The goal is to find, among 15 crystals that contain zinc, one with an effective hole mass of 2.4 mₑ to within 0.1 mₑ. We compute the effective hole mass candidate by candidate, using PBEsol in Quantum ESPRESSO 7.5. We can write down the band gap for each candidate, since earlier calculations already give it:

```
candidate     structure  band gap (eV)
Zn7SeS6            Imm2            1.8
ZnCd4Te5            R3m            0.6
ZnAl2GeN4            Pm            1.5
MgZn5O6            C222            1.0
ZnGeO3              R3c            1.7
MgZnSi2O6          C2/c            4.0
ZnGaTlO4            R3m            0.4
ZnCdSe2O6        P2_1/c            3.3
ZnPbO2           P4/nmm            0.3
ZnBe2F6            C222            6.0
MgZnSi2As4          I-4            1.1
ZnSiN2             R-3m            2.2
MgZnCdS3           P3m1            1.7
Mg2Zn4CdSnO8         P1            0.9
Mg2ZnO3           P-3m1            3.1
```

Here is what guides the choice: among crystals that contain zinc, a larger band gap mostly goes with a larger effective hole mass, going by earlier results.

The search opens with Zn7SeS6, with an effective hole mass of 0.4 mₑ. Below the target. Next is MgZnSi2O6, whose band gap is larger at 4.0 eV, giving 4.8 mₑ. Drawing a straight line through these two points, the target falls near a band gap of 2.8 eV. Closest among the remaining crystals is Mg2ZnO3 (3.1 eV), which gives 1.1 mₑ. If the change between the last two results were linear, the target would sit at a band gap of about 3.4 eV. Among those left, ZnCdSe2O6 is closest at 3.3 eV. It gives 2.4 mₑ. This is the crystal that meets 2.4 mₑ, and we stop.